The task is to find the pressure at which LaVO4 (I4_1/amd) has a lattice parameter c of 6.4352 Å, within 0.0020 Å, using LDA calculations in Quantum ESPRESSO. Here the choice is restricted: a run can be set up at 0, 1.5, 3 and 4.5 GPa, but nowhere else.

A first calculation is made at 0 GPa. It returns 6.4494 Å. The result so far is too high, and physics points the way: pressure usually shortens the lattice parameters. Moving accordingly to 3 GPa gives 6.4223 Å. By a linear estimate from the last two runs, the target lies near 1.6 GPa. The run at 1.5 GPa, the nearest setting available, gives 6.4359 Å. With that, the target of 6.4352 Å is met within the tolerance after three runs.